Screening crystals that contain lanthanum for a target volume per atom

PBE calculations in GPAW 26.7.0, done one candidate at a time, are used to find which of 17 crystals that contain lanthanum has a volume per atom within 0.5 Å³ of 16.9 Å³.

We already have the mean atomic mass for each crystal, as follows.

```
candidate    structure  mean atomic mass (u)
LaYAl2O6        P4/mmm                 37.78
LaIrGe3           I4mm                109.80
LaYAl2O6           R32                 37.78
LaAlAu3Si         P2/m                130.81
LaZn         CsCl type                102.14
LaCo2SiGe         I4mm                 71.50
LaSc3Co4Te4      P-43m                 84.99
NaLaAl2Ge2        Pmm2                 60.19
LaFe3Si2        P6/mmm                 60.44
LaGa3Pd2        P6/mmm                 93.49
La2LuInO6           R3                 66.36
Ba2LaTaO6          R-3                 69.05
La3Ru8B6          Fmmm                 75.89
LaFeSO2         P4/mmm                 51.76
LaNi2BO6           R32                 36.31
NaLaTi2O6       P4/mmm                 35.36
NaLaIrO4          I4mm                 59.73
```

We can use a trend from earlier results for crystals that contain lanthanum: those with a higher mean atomic mass mostly show a larger volume per atom. The first candidate is LaYAl2O6 (R32), and its volume per atom comes out as 10.8 Å³. Since the result is below the target, the next candidate should have a higher mean atomic mass. We choose LaCo2SiGe (71.50 u), which gives 16.7 Å³. The result is within the tolerance, so this is the crystal we were looking for.